Picking a crystal by Young's modulus among crystals that contain oxygen

Using VASP 6.6.1 with PBEsol, candidates from 8 crystals that contain oxygen are calculated one by one until the Young's modulus matches 141.8 GPa within 4.0 GPa.

Before starting, look at the formation energy of the candidates, which earlier calculations provide:

```
candidate  structure  formation energy (eV/atom)
Rb2MgC2O6       R-3m                      -1.958
BaCaZr2O6      Fm-3m                      -3.306
BaTaSbO6        P312                      -2.504
ScInCu2O4      P-3m1                      -1.810
Mg2ZnCdO4         Pm                      -1.964
Cu3AuO2         R-3m                      -0.294
Ba6GeSnO2      Fm-3m                      -1.444
Na3AgO         Pm-3m                      -0.630
```

The choice is guided by earlier results for crystals that contain oxygen, where a lower Young's modulus is mostly found together with a higher formation energy. The first candidate is Rb2MgC2O6, with a Young's modulus of 64.1 GPa. Too low. A lower formation energy is needed, so BaCaZr2O6 (-3.306 eV/atom) is next, giving 237.3 GPa. A straight line through the last two results puts the target at a formation energy of about -2.563 eV/atom. Among the candidates left, BaTaSbO6 comes nearest (-2.504 eV/atom), and it gives 102.6 GPa. The search ends here with no crystal found. The results and the guiding rule indicate that reaching the target of 141.8 GPa would need a formation energy between -3.306 eV/atom and -2.504 eV/atom. None of the remaining candidates has a formation energy in that interval. Closest was BaTaSbO6, at 102.6 GPa.